### Finding a crystal with a chosen volume per atom among crystals of space group P4mm

The question is which of 8 crystals of space group P4mm has a volume per atom of 14.586 Å³, within 0.050 Å³. I calculate the volume per atom for one candidate at a time with MACE-MPA-0+D3(BJ) in MACE. I use the known mean atomic mass of each candidate, given in this table:

| candidate | mean atomic mass (u) |
|---|---|
| HfSnPb2O6 | 81 |
| KNbO3 | 36 |
| ZrSnPb2O6 | 72 |
| YScAl2N4 | 30 |
| ZrHfPb2O6 | 78 |
| ZrTiPb2O6 | 65 |
| Bi2IBrO2 | 109 |
| TiSnPb2O6 | 68 |

Among crystals of space group P4mm, a higher mean atomic mass has mostly gone with a larger volume per atom in earlier results. I let this guide my choice. The first candidate is ZrSnPb2O6, which gives 14.420 Å³. Since the result falls short of the target, I choose ZrHfPb2O6, with a higher mean atomic mass of 78 u. It yields 14.614 Å³. The result is close enough to 14.586 Å³, so this crystal is my answer.